A search among crystals that contain palladium for a given density

Among 11 crystals that contain palladium, one with a density of 10.54 g/cm³, within 0.20 g/cm³, is sought. Calculations with PBE in VASP 6.6.1 are run one candidate at a time. All candidates have a known mean atomic mass. The table gives these values.

```
candidate	structure	mean atomic mass (u)
Zn2NiPd	Pmmm	74.0
Au3PdSn4	P2/m	146.5
Co2PdPtO4	C2/m	60.4
La2PdO4	Cmce	64.0
NiPd2IrGe2	P-4m2	101.5
HfPdSn	half-Heusler	134.5
Cu5Pd	C2/m	70.7
YGaPdO4	I4mm	47.0
Mn2PdPt	P4/mmm	102.8
PdPb2	I4/mcm	173.6
Pd3Pt2	Immm	141.9
```

For crystals that contain palladium, earlier results link the mean atomic mass and the density. A higher mean atomic mass mostly means a higher density. The choice of candidates follows this rule.

The search begins with YGaPdO4. Its density is 5.73 g/cm³. The value falls short of the target. HfPdSn, whose mean atomic mass is higher at 134.5 u, is calculated next. It gives 10.43 g/cm³. With 10.43 g/cm³, HfPdSn meets the target. In total, two runs were made.